We look among 11 crystals that contain aluminium for one with a maximum zone-centre phonon frequency without LO shift of 303.94 cm⁻¹, within 20.00 cm⁻¹. Each candidate is calculated separately with MACE-MPA-0 in MACE.

The following table gives the known mean atomic mass of each candidate.

\begin{tabular}{lrr}
\hline
candidate & structure & mean atomic mass (u) \\
\hline
TiAlNiRu & P4mm & 59 \\
Ta12AlAgPt2 & P2/m & 169 \\
YSc3AlN5 & I4mm & 32 \\
AlCu & CsCl type & 45 \\
AlGa3Sb2N2 & Cm & 63 \\
Ti3AlNi4 & Im-3m & 51 \\
AlInSbN & R3m & 69 \\
Al2CuPt2Ir & P-4m2 & 117 \\
GaAlN2 & R3m & 31 \\
Al3In2CuO8 & Cm & 36 \\
NbAlMo2 & Heusler & 78 \\
\hline
\end{tabular}

For crystals that contain aluminium, earlier results suggest a simple rule: a higher mean atomic mass usually means a lower maximum zone-centre phonon frequency without LO shift. We let this rule steer the search.

The first candidate is TiAlNiRu, and its maximum zone-centre phonon frequency without LO shift comes out as 346.78 cm⁻¹. The value exceeds the target. Next is AlInSbN, with a higher mean atomic mass, namely 69 u. The calculation gives 606.16 cm⁻¹. The result for AlInSbN moved away from the target, against the rule of thumb. So the mean atomic mass is not all that counts, and we continue the search. Since the value exceeds the target, Al2CuPt2Ir follows, with a higher mean atomic mass (117 u) and a result of 303.20 cm⁻¹. So this is the crystal we were looking for.